Task: find which of 12 crystals of space group Cm has a formation energy of -0.70 eV/atom, within 0.06 eV/atom. Formation energy is calculated one candidate at a time with SevenNet-0+D3(BJ) in SevenNet.

The candidates, with their known mean atomic mass:

```
candidate    mean atomic mass (u)
TaBi2SbO8                      71
Bi3SbTe6                      151
AlGaSe3                        67
MgZnCdO3                       42
AlGa3Sb4                       90
Hf3Se2S4                       91
Bi2Te2Se                      150
AlGaInP3                       51
Ga5InTe6                      102
Bi4TeSe5                      136
Ga4SeS3                        57
Ga3Tl3TeSe5                   112
```

Earlier results for crystals of space group Cm mostly pair a higher mean atomic mass with a higher formation energy. The next candidate is chosen on that basis.

First run: MgZnCdO3, giving -1.73 eV/atom. To raise the value, Ga5InTe6 (mean atomic mass 102 u, so higher) is tried: -0.30 eV/atom. The last two results, joined by a straight line, point to a mean atomic mass of about 85 u. Next is AlGa3Sb4 (90 u): -0.09 eV/atom. The result for AlGa3Sb4 moved away from the target, against the rule of thumb. Mean atomic mass is not the only factor. To bring the value down, Ga4SeS3 (mean atomic mass 57 u, so lower) is tried: -0.68 eV/atom. This is close enough to -0.70 eV/atom. The crystal sought has been found after four runs.